Search among crystals of space group P-3m1 for a given elastic constant C13

Among 12 crystals of space group P-3m1, which one reaches an elastic constant C13 of 160.5 GPa within 6.0 GPa? PBEsol calculations in VASP 6.6.1 test one candidate at a time.

Each candidate's mean nearest-neighbour distance, as found in earlier calculations, appears in the table below.

```
candidate,mean nearest-neighbour distance (Å)
Li6NCl3,2.2493
BaPb2P2,2.8626
Ti2TaC2N,2.1497
Ti3CN2,2.1092
ZrTaN2,2.2349
SrCa2Te3,3.1830
MgZn2Se3,2.6529
Sc5AlN6,2.1966
Al2Ni,2.4526
SrAg2S2,2.6713
GaAu2BiO4,2.0741
Ti3Cu2Mo,2.6449
```

Among crystals of space group P-3m1, a larger mean nearest-neighbour distance has mostly gone with a lower elastic constant C13 in earlier results, and the search uses this as a guide. The first candidate is MgZn2Se3, with an elastic constant C13 of 47.3 GPa. This is too low, so the next candidate has a smaller mean nearest-neighbour distance: Ti3CN2, at 2.1092 Å. It gives 164.8 GPa. The result lies within the tolerance, so this crystal is the one sought. The search took two runs.